## Searching crystals that contain titanium for a target formation energy

This search goes through 10 crystals that contain titanium until one reaches a formation energy of -0.62 eV/atom within 0.10 eV/atom. Calculations use PBEsol in GPAW, one candidate at a time. Previous calculations provide the mean nearest-neighbour distance of every candidate, as listed below.

```
candidate,mean nearest-neighbour distance (Å)
TiMo3N4 (P2/m),2.1381
Ti2Pd3MoGe3 (Amm2),2.5299
Hf2TiVO8 (Pm),1.8670
Mg2HfTiO6 (P4mm),1.9255
HfTiSi3Ge (C2),2.6021
HfTiSe4 (Cmmm),2.5400
ZrTiPb2O6 (P4/mmm),2.1399
ZrTiC2 (I4_1/amd),2.2045
Zr3TiS8 (Pmm2),2.4224
Sr3ZrTi2O9 (P4/mmm),2.1223
```

The choice of candidate follows a trend seen in earlier results for crystals that contain titanium: a larger mean nearest-neighbour distance mostly comes with a higher formation energy.

For Hf2TiVO8, the first candidate, the calculated formation energy is -2.98 eV/atom.

Since the value is too low, we choose Zr3TiS8, whose mean nearest-neighbour distance is larger at 2.4224 Å. The result is -1.42 eV/atom.

That is too low, so a crystal with a larger mean nearest-neighbour distance comes next: HfTiSi3Ge, with a mean nearest-neighbour distance of 2.6021 Å. It gives -0.57 eV/atom.

This crystal meets the target of -0.62 eV/atom within tolerance, so the search stops.